Screening crystals of space group Cmm2 by maximum zone-centre phonon frequency without LO shift

The goal is a maximum zone-centre phonon frequency without LO shift of 808 cm⁻¹, within 20 cm⁻¹. There are 11 crystals of space group Cmm2 to choose from, and each is calculated with PBEsol in VASP only when needed.

The table below lists the bulk modulus of every candidate, taken from earlier calculations.

```
candidate    bulk modulus (GPa)
Zn3SnSe2S2                   49
Hf2SiGeO8                   234
TaAg3Te2Se2                  24
TaNbW2O8                    275
BeCd3Se2S2                   63
Li3TaTe2Se2                   9
Si5Sn2C                      87
TaNbW2                      255
Zn3PbSe2S2                   48
MgCd3Se2S2                   56
Zr2GeSnO8                   207
```

Earlier results for crystals of space group Cmm2 show that those with a higher bulk modulus mostly have a higher maximum zone-centre phonon frequency without LO shift, and this guides the choice. As a first candidate, Li3TaTe2Se2 gives 395 cm⁻¹. Too low. A higher bulk modulus is needed, so Zr2GeSnO8 (207 GPa) is next, giving 767 cm⁻¹. A straight line through the last two results puts the target at a bulk modulus of about 229 GPa. Among the candidates left, Hf2SiGeO8 comes nearest (234 GPa), and it gives 843 cm⁻¹. After three runs, the search stops without a match. The results so far and the rule behind the search say that the wanted crystal should have a bulk modulus between 207 GPa and 234 GPa. None of the untried candidates falls in that range. The closest result was that of Hf2SiGeO8, with 843 cm⁻¹.